### Searching over the strain along [010] under uniaxial stress for a wanted transverse strain in ZrHf5N6 (P2/m)

The target for ZrHf5N6 (P2/m) is a transverse strain of 0.16 %, within 0.03 %. The setting to find is the strain along [010] under uniaxial stress, and r2SCAN calculations in VASP are used for it. Calculations can be done at -1, -0.5, +0.5 and +1 % and at no other setting.

At +0.5 %, the result is −0.14 %. We are too low at the moment. Since a crystal that is stretched in one direction usually shrinks across it, −0.5 % is the sensible next step. It comes out at 0.14 %. Close enough to the target of 0.16 %. The search ends after two runs.